Finding the biaxial strain in the (0001) plane that gives Bi3TeSe2 (P-3m1) a chosen strain normal to the plane

For Bi3TeSe2 (P-3m1), which biaxial strain in the (0001) plane gives a strain normal to the plane of 4.194 %, within 0.400 %? We answer this with calculations in UPET, using PET-OMat-S+D3(BJ). A run may be requested at -3, -1.5, +1.5 and +3 %, but not at any other setting.

At +1.5 %, the starting point, the result is -2.037 %. The value so far is too low. Since a crystal that is stretched in a plane usually gets thinner across it, the next setting to try is -3 %, which gives 4.147 %. This is within the tolerance of the target, and the search is complete.